Control of the mean nearest-neighbour distance of CuCl (wurtzite) through the strain along [1-100] under uniaxial stress

Using PBE+D3(BJ) in SIESTA, we searched for the strain along [1-100] under uniaxial stress at which CuCl (wurtzite) has a mean nearest-neighbour distance of 2.311 Å, within 0.001 Å. Only -2, -1, 0, +1 and +2 % are available as settings for the runs.

We started at 0 %. This gives 2.307 Å.
The current result is too low. Because stretching a crystal usually moves its atoms apart, the search moved to +1 %, which gave 2.309 Å.
A straight line through the last two runs reaches the target at about +2.0 %. The nearest available setting is +2 %, which gives 2.312 Å.
At +2 %, the value of 2.312 Å meets the target of 2.311 Å.

The following table gives every run, in the order in which it was carried out.

```
strain (%)  mean nearest-neighbour distance (Å)
0                                         2.307
1                                         2.309
2                                         2.312
```